**Selecting a crystal by volume per atom among crystals of two elements**

PET-OMat-S calculations in UPET 0.3.1 are run one candidate at a time to find which of 12 crystals of two elements has a volume per atom of 13.7 Å³, within 0.7 Å³. The mean atomic mass of each candidate is already known and is listed below.

```
candidate	mean atomic mass (u)
CoNi2 (CdI2 type)	58.8
Nb3C2 (P6_3/mmc)	60.5
GdIr3 (R-3m)	183.5
MoAs (I4_1md)	85.4
MgC2 (rutile)	16.1
RhTe2 (CdI2 type)	119.4
CrNi4 (I4/m)	57.4
Ge3Pb (P6_3mc)	106.3
Pt2B (Pnnm)	133.7
PtPb4 (Ccce)	204.8
TiSe (WC type)	63.4
Co3Ni (P2/m)	58.9
```

The choice is guided by earlier results for crystals of two elements: those with a higher mean atomic mass mostly have a larger volume per atom.

GdIr3 is the first candidate. Its volume per atom is 18.0 Å³. Since the result is too high, Pt2B is chosen for its lower mean atomic mass (133.7 u). It gives 13.3 Å³. The search is complete, since this crystal's result is within the tolerance.